Calculations with PBEsol in the unnamed code serve to locate the biaxial strain in the (0001) plane at which ZrAs (P6_3/mmc) reaches a mean nearest-neighbour distance of 2.6916 Å, within 0.0020 Å. The available settings were limited to -1, 0, +1 and +2 %.

A first run is made at -1 % and gives 2.6694 Å. The value so far is too low. Since stretching a crystal usually moves its atoms apart, the next setting is +1 %, which gives 2.6864 Å. The last two runs, joined by a straight line, point to about +1.6 %. The run is made at +2 %, the nearest available setting, with a result of 2.6957 Å. Between +1 % and +2 %, two neighbouring settings, the result passes through 2.6916 Å, but neither one lies within the tolerance. The nearest result is 2.6957 Å for +2 %. A straight line between them would reach the target at roughly +1.6 %.